**Finding the biaxial strain in the (111) plane that gives InP (zinc blende) a prescribed density**

At what biaxial strain in the (111) plane does the density of InP (zinc blende) come to 4.59 g/cm³? A result within 0.01 g/cm³ is accepted, and each run is made with GFN1-xTB in tblite. Calculations can be carried out at the following settings only: -1.5, -0.75, 0, +0.75 and +1.5 %.

At 0 %, the calculation yields 4.54 g/cm³. It is known that stretching a crystal usually lowers its density. With the current value too low, the setting is therefore moved to -1.5 %, and 4.62 g/cm³ is obtained.

Drawing a straight line through the two most recent results places the target at about -0.94 %. The calculation is carried out at -0.75 %, the setting closest to this, giving 4.58 g/cm³. This is within the tolerance, and the search is ended.